Searching among crystals of four elements for a given effective electron mass

The problem is to find which of 12 crystals of four elements has an effective electron mass of 0.219 mₑ, within 0.020 mₑ. The effective electron mass is calculated with LDA in VASP, for one candidate at a time. The band gap of each candidate is known from earlier calculations and is listed in the following table.

| candidate | structure | band gap (eV) |
|---|---|---|
| La2ScGaO6 | P4/mmm | 2.810 |
| Ca2TaBiO6 | I4/m | 2.299 |
| CdPbTeSe | P3m1 | 0.403 |
| K5AuBiP | P6_3mc | 0.417 |
| SrCaSn2O6 | Imm2 | 2.350 |
| Sr2ZrHfO6 | Amm2 | 3.543 |
| Lu2ScGaO6 | P-6m2 | 2.813 |
| SrCaSn2O6 | Pmma | 2.290 |
| NaLaSn2O6 | Fm-3m | 1.937 |
| LaMgAlO4 | I4mm | 2.572 |
| SiGeSn2O8 | Cmm2 | 1.696 |
| LuScTa2O8 | I-4m2 | 3.911 |

The choice is guided by a tendency seen in earlier results for crystals of four elements: a larger band gap mostly goes with a larger effective electron mass.

1. The first calculation, for LaMgAlO4, yields an effective electron mass of 0.363 mₑ.
2. As the result is too high, we proceed to NaLaSn2O6, whose band gap of 1.937 eV is smaller. The calculation gives 0.236 mₑ.

The result matches the target of 0.219 mₑ within the tolerance, so this is the crystal we were looking for.